Selection from films that contain arsenic by ionisation energy

Among 11 films that contain arsenic, a crystal with an ionisation energy of 4.97 eV within 0.03 eV is sought. The candidates are calculated one after another with PBE in VASP 6.6.1. Values of the mean nearest-neighbour distance are available from earlier calculations for all candidates and are collected in the table below.

```
candidate          crystal structure                    film  mean nearest-neighbour distance (Å)
Al4GaAs4P(11-20)                 R3m                   6.0 Å                                 2.43
GaIn4As3P2(100)                 Imm2                   8.5 Å                                 2.56
In5Sb4As(100)                  I-4m2                   9.3 Å                                 2.80
In2SbAs(110)                       –  9 Å, As at the surface                                 2.74
AlGaAsN(11-20)                   R3m                   7.1 Å                                 2.04
In5As2P3(11-20)                  R3m                   8.6 Å                                 2.59
Al3Ga2Sb3As2(010)                 Cm                   6.4 Å                                 2.56
Al4SbAs2P(11-20)                   –  8 Å, Sb at the surface                                 2.45
Al3SbAsP(11-20)                 P3m1                   8.2 Å                                 2.45
AlGa3AsP3(010)                    Cm                   3.9 Å                                 2.32
Al5As2P3(11-20)                  R3m                   5.9 Å                                 2.38
```

The choice of candidates was guided by earlier results for films that contain arsenic, according to which those with a larger mean nearest-neighbour distance mostly show a lower ionisation energy.

The search is begun with Al3SbAsP(11-20), giving 5.13 eV. To lower the result, a crystal with a larger mean nearest-neighbour distance is selected: GaIn4As3P2(100) (2.56 Å). Its calculation yields 4.98 eV. This crystal is therefore the one that was sought, and the search was concluded after two runs.